## Finding the biaxial strain in the (0001) plane that gives ZnHgS2 (P3m1) a chosen mean nearest-neighbour distance

For ZnHgS2 (P3m1), we search for the biaxial strain in the (0001) plane at which the mean nearest-neighbour distance equals 2.3807 Å within 0.0007 Å. All runs use Stillinger-Weber in LAMMPS 22 Jul 2025. The set of possible settings consists of -3.6, -2.4, -1.2 and 0 % and nothing in between.

The search begins at 0 %, which gives 2.3874 Å. We know that stretching a crystal usually moves its atoms apart. With the current value too high, this points to -2.4 %, which yields 2.3764 Å.

The last two runs, joined by a straight line, reach the target near -1.5 %. The run at -1.2 %, the nearest setting, returns 2.3812 Å. We accept this result, since it falls within the tolerance around the target 2.3807 Å. The search ends after three runs.